### Tuning the volume per atom of Li2NbBiSe6 (P4/m) by pressure

I sought the pressure at which the volume per atom of Li2NbBiSe6 (P4/m) comes to 25.103 Å³ with a tolerance of 0.040 Å³, running PBEsol calculations in VASP 6.6.1 at several settings. The available data are limited to the settings 0, 0.5, 1 and 2 GPa.

The first run, at 0 GPa, gives 25.331 Å³. It is known that pressure lowers the volume per atom. With the current value too high, this points me towards 1 GPa, where the result is 24.901 Å³. A linear estimate from the last two results places the target near 0.53 GPa. I therefore ran at 0.5 GPa, the closest setting available, which gives 25.111 Å³. That is close enough to 25.103 Å³, and the search is complete.